# Search among crystals that contain oxygen by maximum zone-centre phonon frequency without LO shift

Among 11 crystals that contain oxygen, the aim is a maximum zone-centre phonon frequency without LO shift of 529.66 cm⁻¹ within 10.00 cm⁻¹. Candidates are calculated one after another with r2SCAN in the unnamed plane-wave code.

The table below lists the mean nearest-neighbour distance of each candidate, taken from earlier calculations.

| candidate | structure | mean nearest-neighbour distance (Å) |
|---|---|---|
| Si3SnO8 | Immm | 1.797 |
| Ba2ScSbO6 | P4/mmm | 2.184 |
| Ti3GeO8 | P312 | 1.774 |
| ZrO2 | rutile | 2.105 |
| YClO | P4/nmm | 2.518 |
| BaSrHfTiO6 | F-43m | 2.160 |
| ScGaIn2O6 | P-6m2 | 2.032 |
| TiC2O6 | C222 | 1.416 |
| Sc2AlBiO6 | R3 | 2.002 |
| LaPO4 | I4_1/amd | 1.701 |
| La2SiGeO7 | Cm | 1.809 |

Guiding the choice is a trend seen in earlier results for crystals that contain oxygen: a larger mean nearest-neighbour distance mostly goes with a lower maximum zone-centre phonon frequency without LO shift.

A first calculation, for Si3SnO8, yields a maximum zone-centre phonon frequency without LO shift of 943.90 cm⁻¹.

For Ba2ScSbO6, chosen for its larger mean nearest-neighbour distance of 2.184 Å after a result that was too high, the calculation gives 715.19 cm⁻¹.

Next is YClO, with a mean nearest-neighbour distance of 2.518 Å, closest among the remaining candidates to the estimate of 2.498 Å from a straight line through the last two results. It gives 523.76 cm⁻¹.

With this crystal found, the search is complete after three runs.